There are 13 candidates, all crystals of three elements. The goal is a band gap of 1.73 eV, with a tolerance of 0.20 eV. Calculations use HSE06+D3(BJ)-ATM in the unnamed plane-wave code, one crystal at a time. The structures were relaxed beforehand with PBEsol. The table below gives the known mean atomic mass of each candidate.

| candidate | structure | mean atomic mass (u) |
|---|---|---|
| AlGa5N6 | P3m1 | 38.30 |
| SiGeO4 | Cmmm | 27.45 |
| Zn3CdO4 | Amm2 | 46.57 |
| Y2InN3 | P-3m1 | 55.78 |
| MgSiO3 | R-3 | 20.08 |
| AlB5N6 | P3m1 | 13.76 |
| Ga2InN3 | I-4m2 | 49.38 |
| LaScO3 | Pnma | 46.37 |
| TaAlN2 | P3m1 | 58.99 |
| RbBiO2 | R-3m | 81.61 |
| In2SbAs | R3m | 106.58 |
| Si4SnC5 | R3m | 29.11 |
| TiSiO4 | I4_1md | 23.32 |

For crystals of three elements, mean atomic mass and band gap tend to move in opposite directions. Earlier results show a higher mean atomic mass mostly paired with a smaller band gap. This steers the choice. First up: In2SbAs, with a calculated band gap of 0.00 eV. The result falls short of the target. So the search moves to a lower mean atomic mass, picking RbBiO2 (81.61 u). The result is 1.71 eV. This is the crystal sought. The search ends after two runs.